# Finding the pressure at which Ge3SnTe2S2 (P4/mmm) has the desired volume per atom

For Ge3SnTe2S2 (P4/mmm), the pressure is sought at which the volume per atom equals 22.99 Å³ to within 0.03 Å³. The calculations use LDA in CP2K 2026.2. Calculations are possible at 0, 0.5, 1, 1.5 and 2 GPa and at no other settings.

The initial run at 0.5 GPa gives a value of 23.49 Å³. The value obtained is too high. Physically, pressure lowers the volume per atom. The search accordingly proceeds to 1 GPa, with a result of 23.31 Å³. By a linear estimate from the last two runs, the target lies near 1.89 GPa. The closest available setting, 2 GPa, gives 22.98 Å³. The target is 22.99 Å³, and this result falls within the tolerance. The search ends after three runs.

For reference, the runs are collected in the following table in the order carried out.

| pressure (GPa) | volume per atom (Å³) |
|---|---|
| 0.5 | 23.49 |
| 1 | 23.31 |
| 2 | 22.98 |